Calculations with r2SCAN in GPAW 26.7.0 are used to find, among 8 crystals of space group P31m, a crystal whose minimum direct gap equals 0.43 eV to within 0.06 eV. Only one candidate is calculated at a time. The mean nearest-neighbour distance of each candidate, known from earlier calculations, is listed in the following table.

| candidate | mean nearest-neighbour distance (Å) |
|---|---|
| AlIn5N6 | 2.044 |
| Ca6As3Br2Cl | 2.875 |
| GeSn6C5 | 2.221 |
| Ca6P3Br2Cl | 2.833 |
| Ca6Bi3Br2Cl | 2.976 |
| Mg3Zn2CdTe6 | 2.709 |
| Ca6Sb3Br2Cl | 2.959 |
| YIn5N6 | 2.168 |

In earlier results for crystals of space group P31m, the mean nearest-neighbour distance and the minimum direct gap mostly increase together. This relation, limited to crystals of space group P31m, served as a guide in the search. For Ca6Bi3Br2Cl, the first candidate, the minimum direct gap is calculated to be 1.50 eV. This result is too high, so a crystal with a smaller mean nearest-neighbour distance is taken next: GeSn6C5, with a mean nearest-neighbour distance of 2.221 Å. It gives 0.42 eV. As this value lies within the tolerance of the target, the search among the crystals was concluded with this candidate.